# The minimum direct gap of crystals of space group P3m1 and a search for a chosen value

We are looking for a crystal among 14 crystals of space group P3m1 whose minimum direct gap is 4.901 eV to within 0.100 eV. The minimum direct gap is calculated for one candidate after another, using r2SCAN in VASP 6.6.1. The structures themselves come from an earlier relaxation with PBEsol, not from the method used for the properties.

For each candidate we already know the mean atomic mass, as the following table shows.

```
candidate,mean atomic mass (u)
La3ScO6,55.77
AlInAsP,61.92
Sc2AsN,44.71
Mg2Zn4Te3Se3,77.49
Zn3CdTe4,102.37
Ga2InP3,57.86
Zn5Cd3S8,57.54
YAuS2,87.50
Mg2Cd4Te3Se3,93.16
NaYSO,39.99
MgZnO2,30.42
TiSi3O8,21.68
YScAl2In2N6,41.79
Al5InP6,36.30
```

A useful guide here comes from earlier results for crystals of space group P3m1. In these, a higher mean atomic mass is mostly found together with a smaller minimum direct gap, and we chose candidates accordingly.

We begin the search with Zn3CdTe4 and obtain a minimum direct gap of 1.523 eV. Since we are below the target, we look for a lower mean atomic mass. For Al5InP6 it is 36.30 u, and the result is 2.155 eV. We need to bring the value up, so the next crystal should have a lower mean atomic mass. We pick TiSi3O8 (21.68 u) and get 4.853 eV. This crystal is therefore the one we set out to find, with 4.901 eV as the target, and no further candidates needed checking.